At what pressure does Sc2AlInO6 (R3) reach a mean nearest-neighbour distance of 1.965 Å, to within 0.001 Å? I run r2SCAN calculations in the unnamed code to answer that. I can run the calculations at 0, 2, 4 and 6 GPa and at no other settings.

At 0 GPa, the first run comes out at 1.979 Å. At this point the result is too high, and pressure usually brings the atoms closer together. That points to 4 GPa, and the run there gives 1.966 Å. That is within the tolerance, and the search stops here.